For Mg4ZnO5 (I4/m), the thickness of a film with (110) faces is sought at which the band gap equals 2.46 eV to within 0.03 eV. The band gap is calculated with PBEsol using Quantum ESPRESSO. Only the settings 4.7, 9.4, 14.2 and 18.9 Å were available for the calculations.

A first calculation was made at 14.2 Å. It gave 2.52 eV. As the value is too high and the direction is not yet known, a second point was calculated at 18.9 Å. The result was 2.55 eV. That step increased the distance to the target. The search was therefore continued on the other side, at 4.7 Å, giving 1.95 eV. Since the results at 4.7 Å and 14.2 Å bracket the target, 9.4 Å was chosen next. The result was 2.44 eV. The result agrees with the target of 2.46 eV within the tolerance, so no further runs are needed. The search took four runs.